Pressure as a control parameter for the lattice parameter a of VCoB2 (I-4m2)

The aim was to identify the pressure at which VCoB2 (I-4m2) has a lattice parameter a of 2.9305 Å, within 0.0010 Å. To this end, PET-MAD-S 1.6 calculations were carried out with UPET 0.3.1. Runs can be performed only at the settings 0, 2.5, 5 and 7.5 GPa, and no intermediate values are accessible.

The first calculation, performed at 0 GPa, yielded 2.9588 Å. The value obtained so far was too high. Since pressure usually shortens the lattice parameters, the search moved to 5 GPa, which gave 2.9395 Å. A straight line through the last two runs reaches the target at about 7.3 GPa. The nearest available setting, 7.5 GPa, gave 2.9304 Å. The target of 2.9305 Å is thus met within the tolerance, and the search was concluded after three runs.